Reaching a target density in Ta2VSi6 (C222) by varying the biaxial strain in the (001) plane

We want the biaxial strain in the (001) plane at which Ta2VSi6 (C222) has a density of 7.82 g/cm³. A deviation of up to 0.03 g/cm³ is acceptable. The calculations use SevenNet-l3i5 in SevenNet. Only the settings -3, -1.5, 0, +1.5 and +3 % are open to us.

We begin at 0 %. The result is 7.59 g/cm³.

So far the value is too low. We know that stretching a crystal usually lowers its density. The search therefore moves to -3 %. The result is 7.84 g/cm³.

This falls within the tolerance. No further runs are needed.